### Setting the volume per atom of Zn2Sn2SbAs3 (C2) through the share of As replaced by P

To find the share of As replaced by P for which the volume per atom of Zn2Sn2SbAs3 (C2) is 26.0 Å³ (within 0.1 Å³), I ran a series of r2SCAN calculations in VASP 6.6.1. Only 0, 33.3, 66.7, 83.3 and 100 % can be used as settings.

A first run at 100 % results in 24.6 Å³. The value from the first run, taken at an end of the range, was too low. The settings left to try all lie on the same side of it. Of these, 66.7 % is next, with a result of 25.3 Å³. A linear estimate from the last two points gives about 33 %, so I chose the nearest available setting, 33.3 %. This yields 26.0 Å³. That is close enough to the target of 26.0 Å³, and no further runs were needed.